Screening crystals that contain cadmium for a specified effective electron mass

The question is which of 10 crystals that contain cadmium reaches an effective electron mass of 1.72 mₑ to within 0.01 mₑ. Candidates are calculated one after another with r2SCAN+rVV10 in VASP. Geometries were taken from a prior relaxation with PBEsol. The table below lists the minimum direct gap of each candidate, taken from earlier calculations.

| candidate | minimum direct gap (eV) |
|---|---|
| CdGeP2 (I-42d) | 1.282 |
| Cd4HgTe5 (R3m) | 0.638 |
| CdSe (wurtzite) | 1.091 |
| Cd5Se2S3 (R3m) | 1.067 |
| Cd5Te4Se (R3m) | 0.843 |
| Cd5PbSe4S2 (Cm) | 1.764 |
| V2CdO6 (C2/m) | 2.502 |
| CsKY2Cd2N4 (I-42m) | 1.387 |
| Cd2SiGeN4 (P2_1) | 2.126 |
| Cd4TeSeS2 (P3m1) | 0.321 |

Within crystals that contain cadmium, the minimum direct gap and the effective electron mass have so far tended to rise together, those with a larger minimum direct gap mostly having a larger effective electron mass. This informs the selection.

The search starts with Cd5Se2S3, which gives 0.12 mₑ.

This is too low, so a crystal with a larger minimum direct gap is taken next: V2CdO6, with 2.502 eV. It gives 1.71 mₑ.

This is the crystal that was sought, and the search ends.